We search for the biaxial strain in the (0001) plane that sets the band gap of SnC (wurtzite) to 1.18 eV within 0.01 eV. Each run uses G0W0@PBE in VASP 6.6.1. All structures had been relaxed with PBE before these calculations. Calculations are available only at -0.75, 0, +0.75 and +1.5 %.

We begin with 0 %, which gives 1.23 eV.

This value is too high. One run does not show the direction, so we try -0.75 %. It gives 1.28 eV.

Fitting a straight line to the last two points gives roughly +0.75 %. The nearest setting we can use is +0.75 %. It returns 1.18 eV.

This is within the tolerance, so no further run is needed.